The question here is simple: which biaxial strain in the (0001) plane gives MgCl2 (R-3m) a density of 2.35 g/cm³, to within 0.01 g/cm³? We answer it step by step with PBE+D3(BJ) calculations in VASP. We are limited to a fixed set of settings here, namely -1.2, 0, +1.2 and +2.4 %, so no other values can be chosen.

Starting at 0 %, we obtain 2.38 g/cm³. With the value currently too high, we can use the fact that stretching a crystal usually lowers its density. This points us to +2.4 %, which gives 2.31 g/cm³. Using a linear estimate based on the last two runs, the target should lie at about +1.0 %. We try +1.2 %, the nearest available setting, which gives 2.34 g/cm³. This is near enough to 2.35 g/cm³, so we stop after three runs.

For reference, here are all of the runs from this example, in the order we made them.

```
strain (%)  density (g/cm³)
0                      2.38
2.4                    2.31
1.2                    2.34
```